Screening of crystals of two elements for a target effective electron mass

The task is to identify which of 8 crystals of two elements has an effective electron mass of 0.089 mₑ within 0.020 mₑ. Candidates are calculated one after another with LDA, using ABINIT. The geometries were not relaxed in these calculations but had been optimized earlier with r2SCAN. Values of minimum direct gap from earlier calculations are given below for all candidates.

```
candidate    structure  minimum direct gap (eV)
SnO2            P6_222                    1.926
SnC        zinc blende                    0.817
RbN3            P4/mmm                    3.599
K3Sb             Fm-3m                    0.600
SiC        zinc blende                    4.529
SiO2            P6_222                    5.686
TiO2            P6_222                    3.449
GeC        zinc blende                    3.441
```

Among crystals of two elements, earlier results indicate that the effective electron mass is mostly larger where the minimum direct gap is larger. This trend was used in selecting candidates.

The calculation for SiC, chosen as the first candidate, gives 0.293 mₑ. This result is too high, so a crystal with a smaller minimum direct gap is taken next: TiO2, with a minimum direct gap of 3.449 eV. It gives 1.153 mₑ. The result for TiO2 moved away from the target, contrary to the rule of thumb, so the minimum direct gap alone does not determine the outcome. The search is continued. A crystal with a smaller minimum direct gap is required because the result lies above the target. K3Sb, with a minimum direct gap of 0.600 eV, is calculated next and gives 0.093 mₑ. This is within the tolerance of the target, 0.089 mₑ, and this crystal is therefore identified as the one sought. The search ended after three runs.